Target defect formation energy in point defects in crystals that contain scandium

Using r2SCAN in the unnamed code, the defect formation energy is calculated for candidates from 9 point defects in crystals that contain scandium in turn until one lies within 0.30 eV of 6.79 eV. The following values of the outward shift of the neighbours come from earlier calculations on the candidates.

```
candidate   crystal structure                                               defect  mean outward shift of neighbours (Å)
Sc5GaN6                 P-3m1           Sc vacancy (site 3 of 3), cell of 47 atoms                                  0.12
ScAlCu2O4               P-3m1  O vacancy (next to 1 Cu and 3 Sc), cell of 31 atoms                                 -0.11
ScAl2             cubic Laves                         Al vacancy, cell of 23 atoms                                 -0.08
Sc3Ga2InN6                 Cm           Ga vacancy (site 2 of 2), cell of 23 atoms                                  0.15
YSc4N5                   C2/m           Sc vacancy (site 2 of 2), cell of 49 atoms                                  0.17
Sc5InN6                  P2/m            N vacancy (site 3 of 4), cell of 23 atoms                                  0.07
Y3Sc2InP6                P3m1      P-on-Y antisite (site 3 of 3), cell of 48 atoms                                 -0.14
Sc2SeO2                I4/mmm                         Se vacancy, cell of 44 atoms                                 -0.09
Sc3AlIn2N6               P31m                  Al-on-In antisite, cell of 36 atoms                                 -0.21
```

The choice is guided by earlier results for point defects in crystals that contain scandium: a higher defect formation energy is mostly found where the outward shift of the neighbours is larger.

For the first candidate, the Se vacancy in Sc2SeO2, the defect formation energy comes out as 3.71 eV. To bring the value up, the N vacancy in Sc5InN6 is calculated next, with a larger outward shift of the neighbours of 0.07 Å. It yields 4.41 eV. Since the value is below the target, a crystal with a larger outward shift of the neighbours is chosen next. This is the Ga vacancy in Sc3Ga2InN6 (0.15 Å), which gives 6.34 eV. Joining the two most recent results by a straight line indicates an outward shift of the neighbours of about 0.17 Å. Among those left, the Sc vacancy in YSc4N5 (0.17 Å) lies nearest and gives 9.95 eV. Result of the search: no match. To meet the target of 6.79 eV, the wanted crystal should have an outward shift of the neighbours between 0.15 Å and 0.17 Å, judging from the computed values and the rule used to choose candidates. No untried candidate lies in this range. The best result was 6.34 eV, for the Ga vacancy in Sc3Ga2InN6.